How I found the pressure for a chosen lattice parameter a in Pb2TeSe (P4/mmm)

Here the goal is a lattice parameter a of 4.4665 Å for Pb2TeSe (P4/mmm), to within 0.0050 Å, by adjusting the pressure. I did the calculations with PBE in VASP 6.6.1. My runs are limited to 0, 1, 2 and 3 GPa, with nothing in between.

I started at 0 GPa and got 4.5319 Å.

The current value is too high. I went to 2 GPa because pressure usually shortens the lattice parameters, and that run returned 4.4669 Å.

2 GPa meets the target with 4.4669 Å, so I stopped there after two runs.